# Target minimum direct gap within crystals of three elements

Task: among 11 crystals of three elements, find one with a minimum direct gap of 4.61 eV to within 0.10 eV. Candidates are calculated one after another with DSH in the unnamed code. All geometries had been relaxed with r2SCAN before this step. Known mean atomic mass values for the candidates:

| candidate | structure | mean atomic mass (u) |
|---|---|---|
| CrBiO3 | R3c | 62 |
| BiFeO3 | R3c | 63 |
| ZnGeO3 | R-3 | 37 |
| BeCd3S4 | I-42m | 59 |
| TaCd2N3 | C2/m | 75 |
| AlCuO2 | P6_3/mmc | 31 |
| AlCuS2 | P6_3/mmc | 39 |
| Mg2TaN3 | C2/m | 45 |
| AlCuSe2 | P6_3/mmc | 62 |
| ZnCd3S4 | I-42m | 66 |
| CdCN2 | R-3m | 38 |

Earlier results for crystals of three elements show that those with a higher mean atomic mass mostly have a smaller minimum direct gap, which helps pick the next candidate. Starting with BiFeO3: 4.12 eV. That falls short. Trying a lower mean atomic mass with BeCd3S4 (59 u) gives 3.18 eV. That went the wrong way for BeCd3S4. Mean atomic mass clearly isn't the whole story, but the search goes on. Since the value is below the target, we move to a lower mean atomic mass and take CdCN2, whose mean atomic mass is 38 u. The result is 4.55 eV. That matches 4.61 eV within the tolerance, so this is our crystal.